Find the strain along [110] under uniaxial stress that brings the volume per atom of Te (Pm-3m) to 31.942 Å³ within 0.007 Å³. Calculations use r2SCAN in GPAW. The runs are restricted to -3, -2, -1 and 0 %, and no other settings are available.

Starting at 0 %, the calculation gives 32.085 Å³. At present the value is too high. It is known that stretching a crystal usually gives it more volume, so the search moves to -2 %. This gives 31.996 Å³. A straight line through the two latest results meets the target near -3.2 %, so the next run is at -3 %: 31.945 Å³. This falls within the tolerance, which ends the search.